### A target band gap among crystals of space group R-3m

The aim of this search is to find which of 10 crystals of space group R-3m has a band gap of 2.6 eV, within 0.1 eV. The band gap is calculated with PBEsol in the unnamed plane-wave code for one candidate at a time. Earlier calculations provide the shortest interatomic distance of each candidate, and the table below summarises them.

| candidate | shortest distance (Å) |
|---|---|
| Sb | 2.911 |
| RhAgO2 | 2.027 |
| FeAgO2 | 2.041 |
| B6As | 1.726 |
| CoPdO2 | 1.890 |
| CrAgO2 | 1.975 |
| CoCuTe2 | 2.556 |
| Re | 2.727 |
| CuCrO2 | 1.829 |
| YAl3 | 2.726 |

The choice was guided by a trend seen in earlier results for crystals of space group R-3m, namely that a larger shortest interatomic distance mostly comes with a smaller band gap. Starting with RhAgO2, the calculated band gap is 0.4 eV. This is too low, so a crystal with a smaller shortest interatomic distance is tried next: B6As, whose shortest interatomic distance is 1.726 Å. It gives 2.6 eV. Since this lies within the tolerance, the crystal in question is the one sought, and the search stops after two runs.